Which of the crystals of space group Pm-3m has the wanted Young's modulus

Goal: a Young's modulus of 66 GPa, with a tolerance of 9 GPa. Candidates: 14 crystals of space group Pm-3m. Method: PET-OMat-S in UPET, one crystal per run. Known from earlier calculations, the mean nearest-neighbour distance values of the candidates are as follows.

| candidate | mean nearest-neighbour distance (Å) |
|---|---|
| Ba3SrO4 | 2.7652 |
| Sc3SnN | 2.4170 |
| Co3NiSi8 | 2.3170 |
| Ti3NiSi8 | 2.3546 |
| Sc3SnC | 2.4552 |
| ZnMo3N | 2.2172 |
| Mg3H3N | 2.1101 |
| Mg3NCl3 | 2.4647 |
| Sn4Te3S | 3.1428 |
| Al3RhN | 2.1396 |
| Mn4C | 2.0450 |
| Y4PN3 | 2.5701 |
| Ca4Te3Se | 3.1523 |
| Co3RuSi8 | 2.3513 |

In earlier results on crystals of space group Pm-3m, mean nearest-neighbour distances and Young's moduli mostly move in opposite directions: a larger mean nearest-neighbour distance, a lower Young's modulus. That guides the choice.

Co3RuSi8 comes first, with a Young's modulus of 174 GPa. To bring the value down, the next candidate has a larger mean nearest-neighbour distance: Y4PN3 (2.5701 Å). It returns 211 GPa. The rule of thumb fails for Y4PN3, whose result drifted from the target. More than mean nearest-neighbour distance is at work. To bring the value down, the next candidate has a larger mean nearest-neighbour distance: Ca4Te3Se (3.1523 Å). It returns 60 GPa. Done in three runs: this crystal is the one that was looked for.